Question: at what thickness of a film with (110) faces is the minimum direct gap of GaAlN2 (P4/mmm) equal to 1.56 eV, within 0.03 eV? Method: PBE+D3(BJ) calculations with SIESTA. The structures used here come from an earlier relaxation with PBEsol, a different method. Only the settings 4.1, 8.3, 12.4 and 16.6 Å are available for runs.

The search begins at 16.6 Å, which gives 1.48 eV. The first result, taken at an end of the range, was too low. That leaves settings on one side only, so we go on with 8.3 Å, which yields 1.74 eV. The runs at 8.3 Å and 16.6 Å lie on either side of the target, so we go to 12.4 Å between them and get 1.57 eV. That is close enough to 1.56 eV, so we stop.